### An effective hole mass to order: picking from crystals of two elements

Among 12 crystals of two elements, we look for one whose effective hole mass is 2.42 mₑ, give or take 0.08 mₑ, using mBJ in VASP to calculate one candidate after another. The structures themselves come from an earlier relaxation with PBEsol. Earlier calculations give the minimum direct gap of each candidate, as listed below.

| candidate | structure | minimum direct gap (eV) |
|---|---|---|
| SiO2 | P4_32_12 | 8.704 |
| ZnTe | R3m | 2.573 |
| ZnSe | R3m | 2.894 |
| RbH | rock salt | 5.472 |
| Rb2S | Pnma | 4.342 |
| AlSb | zinc blende | 2.219 |
| ZnSe | wurtzite | 2.915 |
| HfO2 | rutile | 5.686 |
| SiC | zinc blende | 5.525 |
| SiO2 | rutile | 6.837 |
| CdSe | wurtzite | 2.024 |
| Li2O | antifluorite | 7.503 |

Among crystals of two elements, a larger minimum direct gap has mostly gone with a larger effective hole mass in earlier results, and the search uses this to pick candidates.

1. We begin with RbH. Its effective hole mass comes out as 1.55 mₑ.
2. The result is too low. Aiming higher, we pick a candidate with a larger minimum direct gap, namely Li2O with 7.503 eV, and obtain 1.73 mₑ.
3. That is too low, so the next candidate should have a larger minimum direct gap: SiO2 (P4_32_12), at 8.704 eV. It gives 2.34 mₑ.

This crystal meets the target, and the search stops here.